The aim here is to find the share of Cu replaced by Ag at which CuPSe (Pnma) has a bulk modulus of 60.24 GPa, to within 1.00 GPa. The runs were done with PET-OMat-S in UPET. Calculations are available only at the following settings: 0, 25, 50, 75 and 100 %.

At 50 %, the starting point, the result is 57.34 GPa. Too low so far, and one point is not enough to choose a direction. The second run, at 100 %, gives 45.41 GPa.

That step took the value the wrong way. A run on the other side, at 25 %, yields 63.42 GPa. No setting reaches the target within the tolerance. The target of 60.24 GPa lies between the results for 25 % and 50 %, which are neighbours, but neither is close enough. The nearer one is 50 %, with 57.34 GPa. A straight line between the two results would hit the target at about 38 %.